The search runs over 10 crystals that contain titanium. The target transverse speed of sound is 4.048 km/s, within 0.060 km/s. One candidate at a time gets a PBEsol calculation in the unnamed code. For each candidate, the mean atomic mass is already known. Here it is:

| candidate | structure | mean atomic mass (u) |
|---|---|---|
| TiAl | NiAs type | 37 |
| TiS | P4/nmm | 40 |
| Ti3In3Ir2 | P-62m | 109 |
| MgTiZnSnO6 | R3 | 35 |
| TiNbSi | P-62m | 56 |
| TiAlMoC | P6_3mc | 46 |
| TiTaSi2 | P-6m2 | 71 |
| Zr4Ti4Cu3Ag | I4mm | 71 |
| Ti5Ru3 | P4/mmm | 68 |
| Ti4Al5Ag | P4/mmm | 43 |

For crystals that contain titanium, a higher mean atomic mass mostly goes with a lower transverse speed of sound. That is what earlier results show. So it guides which candidate we pick.

First up is TiAlMoC, which gives 4.736 km/s. That is too high. So we want a crystal whose mean atomic mass is higher. We take TiTaSi2, with a mean atomic mass of 71 u. It gives 2.899 km/s. Use the last two results for a linear estimate. It gives a mean atomic mass near 55 u. The best match left is TiNbSi, at 56 u, which gives 3.956 km/s. Here is where the search ends. The results so far, together with the rule we searched by, put the wanted crystal at a mean atomic mass between 46 u and 56 u. None of the untried candidates falls in that window. The closest we got was TiNbSi, at 3.956 km/s. That took three runs in total.